This protocol describes a search through 14 crystals of space group R3m for a minimum direct gap of 1.20 eV, within 0.09 eV. The candidates are calculated one by one with VASP 6.6.1 at the r2SCAN+rVV10 level.

We begin from values obtained in earlier calculations. The mean nearest-neighbour distance of each candidate is shown below.

| candidate | mean nearest-neighbour distance (Å) |
|---|---|
| VGaC2 | 1.9033 |
| NbGaC2 | 2.0169 |
| ScInTeSe2 | 2.7589 |
| InBSbP | 2.1936 |
| Ga2CS | 2.0615 |
| TaGaC2 | 2.0188 |
| ScBN2 | 1.7018 |
| MoSeS | 2.4485 |
| GeSb2Te3S | 2.8977 |
| NbBiC2 | 2.1332 |
| MgZnO2 | 1.9621 |
| MgZnBrN | 2.2811 |
| ScSbTeSe2 | 2.8058 |
| PbZrO3 | 2.1116 |

Among crystals of space group R3m, a larger mean nearest-neighbour distance mostly goes with a smaller minimum direct gap, as earlier results show. We use this to choose which candidate to calculate.

Run 1: ScBN2, which gives 2.97 eV.

The result is above the target. We therefore choose a candidate with a larger mean nearest-neighbour distance, namely MoSeS (2.4485 Å), and obtain 1.68 eV.

Linear estimate from the last two points: a mean nearest-neighbour distance of about 2.7263 Å. The closest remaining candidate is ScInTeSe2, at 2.7589 Å, and it yields 1.14 eV.

This crystal is therefore the one we were looking for, and the search ends after three runs.